For RbHf2GaO6 (P4/mmm) we search for the pressure that gives a change in volume per atom of -2.915 % within 0.200 %. Each run is a PBEsol calculation in VASP. Only 2.5, 5, 7.5 and 10 GPa are available as settings for a run.

Starting point: 7.5 GPa, which gives -4.300 %. We are below the target and do not yet know which way to move. So the next run is at 5 GPa, which gives -2.974 %. That meets the target of -2.915 % within the tolerance, so no further runs are needed.